For PdIrGe (P6_3/mmc), we seek the pressure giving a lattice parameter a of 4.1903 Å, with a tolerance of 0.0040 Å, from PBEsol calculations carried out in Quantum ESPRESSO 7.5. Calculations are available only at 0, 4, 8 and 16 GPa.

The calculation at 0 GPa, the starting point, gives 4.2281 Å.

It is known that pressure usually shortens the lattice parameters. As the result was too high, the search moved to 8 GPa and obtained 4.1889 Å. The result meets the target of 4.1903 Å within the tolerance, ending the search after two runs.